At what strain along [0001] under uniaxial stress does the density of HgCdTe2 (R3m) reach 6.81 g/cm³, within 0.01 g/cm³? To be settled by PBEsol calculations in GPAW. We are restricted to 0, +1.5, +3 and +4.5 %. Any other setting cannot be run.

Began at 0 % and got 6.90 g/cm³. The result is too high, and stretching a crystal usually lowers its density. Moved to +3 % accordingly, which gives 6.81 g/cm³. This is close enough to 6.81 g/cm³, so the search ends here, after two runs.